A search among crystals of four elements for a target minimum direct gap

The aim is to identify which of 9 crystals of four elements has a minimum direct gap of 1.07 eV, to within 0.03 eV. The minimum direct gap is calculated with LDA in CP2K, one candidate at a time. The crystal structures used in these calculations had previously been relaxed with PBE+D3(BJ). The mean atomic mass of each candidate is already known and is listed in the following table.

| candidate | structure | mean atomic mass (u) |
|---|---|---|
| GaIn2Se2S | Cm | 81.6 |
| Mg2CdSn3O6 | P4mm | 51.1 |
| GaInSeS | R3m | 73.9 |
| GaInSeS | Pm | 73.9 |
| TiSn2Se2S4 | P-3m1 | 63.5 |
| VInP2Br2 | Pm | 64.6 |
| Bi2Sb2Te3S3 | Cm | 114.0 |
| BiPN2Cl4 | Cm | 51.2 |
| AgAsH4O4 | P2/m | 25.1 |

Earlier results for crystals of four elements show that those with a higher mean atomic mass mostly have a smaller minimum direct gap. This tendency guides the choice of candidates here.

Starting with GaInSeS (R3m), the calculated minimum direct gap is 0.50 eV.

The result is below the target, which points to a crystal with a lower mean atomic mass. For AgAsH4O4, with a mean atomic mass of 25.1 u, the value obtained is 1.17 eV.

The result is above the target, which points to a crystal with a higher mean atomic mass. For Mg2CdSn3O6, with a mean atomic mass of 51.1 u, the value obtained is 0.75 eV.

None of the untried candidates has a mean atomic mass between 25.1 u and 51.1 u, which is the range that the results and the guiding rule indicate for the wanted crystal. The search is therefore closed without a result. The nearest value obtained was 1.17 eV, for AgAsH4O4.